**Finding the biaxial strain in the (0001) plane at which Ge (P6_3/mmc) reaches a target density**

Exercise: at which biaxial strain in the (0001) plane does the density of Ge (P6_3/mmc) reach 5.48 g/cm³, within 0.02 g/cm³? Calculations with PBEsol in VASP answer this. Runs are possible only at -4.5, -3, -1.5 and 0 %.

Start at 0 %: the result is 5.21 g/cm³. So far the result is too low, and stretching a crystal usually lowers its density. This points to -3 %, which gives 5.47 g/cm³. The result meets the target 5.48 g/cm³ within the tolerance, so no further run is needed.